At which pressure does the volume per atom of WMoO6 (P4/mmm) come to 13.47 Å³, within 0.02 Å³? This is answered with calculations in CP2K 2026.2, using PBE. The only settings that can be computed are 0, 2.5, 5 and 7.5 GPa.

The search starts at 0 GPa. The result is 13.89 Å³. The last value was too high. It is known that pressure lowers the volume per atom. We therefore try 2.5 GPa. With this setting the result is 13.73 Å³.

A linear estimate from the last two runs puts the target near 6.6 GPa. The closest setting that can be used is 7.5 GPa. The run there gives 13.46 Å³. This value, 13.46 Å³ at 7.5 GPa, lies within the tolerance. The search ends here after three runs.